We look for a crystal with a maximum zone-centre phonon frequency without LO shift of 245.3 cm⁻¹, within 20.0 cm⁻¹, among 12 crystals that contain gallium. Candidates are calculated one at a time with PBE, using SIESTA 5.4.2. Each candidate's mean atomic mass is already available and is shown in the table below.

| candidate | structure | mean atomic mass (u) |
|---|---|---|
| SrGaGeH | P3m1 | 57.75 |
| GaInAs2 | P3m1 | 83.60 |
| Ru3GaC | Pm-3m | 76.99 |
| GaSbN2 | P-4m2 | 54.87 |
| Ga3InSb2As2 | Amm2 | 89.67 |
| GaAlN2 | P-4m2 | 31.18 |
| AlGaSbAs | Pmm2 | 73.35 |
| Al2Ga | CdI2 type | 41.23 |
| GaP | zinc blende | 50.35 |
| MgScGaC2 | P-4m2 | 32.60 |
| Ga2AsP | R3m | 61.34 |
| AlGaIn2O6 | R3 | 42.23 |

In earlier results for crystals that contain gallium, the mean atomic mass and the maximum zone-centre phonon frequency without LO shift mostly move in opposite directions, so that a higher mean atomic mass tends to mean a lower maximum zone-centre phonon frequency without LO shift. The candidates are picked with this in mind.

The search begins with GaSbN2. Its maximum zone-centre phonon frequency without LO shift is 482.9 cm⁻¹.

The result is above the target. We therefore move to a crystal with a higher mean atomic mass, namely AlGaSbAs (73.35 u), which gives 336.9 cm⁻¹.

From the last two results, a straight line reaches the target at a mean atomic mass of roughly 84.94 u. The remaining candidate closest to this is GaInAs2, at 83.60 u, and it gives 237.1 cm⁻¹.

This is the crystal the search was looking for.